### Which of the crystals that contain carbon has the Young's modulus we are after?

In this example we search 11 crystals that contain carbon for one with a Young's modulus of 386 GPa, within 10 GPa. Each candidate's Young's modulus is calculated in turn with PET-MAD-S 1.6 in UPET 0.3.1.

Earlier calculations give the formation energy for every candidate, as shown here.

| candidate | structure | formation energy (eV/atom) |
|---|---|---|
| GeSnPb2C2 | P3m1 | 1.0273 |
| Ca3Hf3Ge2C2 | P-4m2 | -0.3486 |
| ZnCN2 | R-3m | -0.1671 |
| Mo2Si3C5 | Imm2 | 0.2317 |
| LiCSN | P6_3mc | -0.4732 |
| ZrTiC2 | I4_1/amd | -0.9749 |
| Ti4CN2 | I4/mmm | -1.5583 |
| Ge7C | P-43m | 0.2894 |
| TaNb4C2N3 | Pm | -1.0276 |
| HfSi2C3 | P3m1 | -0.1796 |
| Ti6CN5 | P2/m | -1.8568 |

In earlier results for crystals that contain carbon, the formation energy and the Young's modulus mostly move in opposite directions, with a higher formation energy going with a lower Young's modulus. This tells us which candidate to pick.

Our first calculation is for Ca3Hf3Ge2C2, and it gives 151 GPa. That falls short of the target, so we choose a candidate with a lower formation energy, namely Ti6CN5 at -1.8568 eV/atom. The calculation gives 395 GPa. That is close enough to the target of 386 GPa, so the search ends with this crystal.